This memo tracks a search: for MnCdPI (Cm), what biaxial strain in the (001) plane brings the density to 5.661 g/cm³ within 0.010 g/cm³? Each run uses PBEsol in VASP 6.6.1. We can run the calculations at -2, -1, 0, +1 and +2 % and at no other settings.

At 0 %, the first result is 5.696 g/cm³. So far the result is too high. We know that stretching a crystal usually lowers its density, so that points to +2 % as the next setting. It gives 5.546 g/cm³.

Since 0 % and +2 % bracket the target, we try +1 %, which sits between them, and get 5.624 g/cm³. The search ends without a match. 0 % and +1 % are neighbouring settings whose results bracket 5.661 g/cm³, yet both miss the tolerance. Best available: 0 %, with 5.696 g/cm³. Interpolating linearly between them gives about +0.5 %.